Finding the strain along [111] under uniaxial stress at which AlIn3P4 (P-43m) reaches a given mean nearest-neighbour distance

In this example, the strain along [111] under uniaxial stress is sought at which the mean nearest-neighbour distance of AlIn3P4 (P-43m) reaches 2.456 Å, within 0.001 Å. The question is answered by calculations with PBEsol in CP2K 2026.2. For this question, the settings at which runs can be carried out are -3, -2, -1 and 0 %, and no others.

The first run is made at -3 %, and a value of 2.434 Å is obtained. A value that is too low has been obtained. As stretching a crystal usually moves its atoms apart, the next run is made at -2 %. This run yields 2.441 Å. The next setting is found with a straight line through the last two runs, which meets the target at about +0.1 %. At 0 %, the nearest setting available, a value of 2.456 Å is obtained. The required accuracy has been reached, and the search is finished with three runs.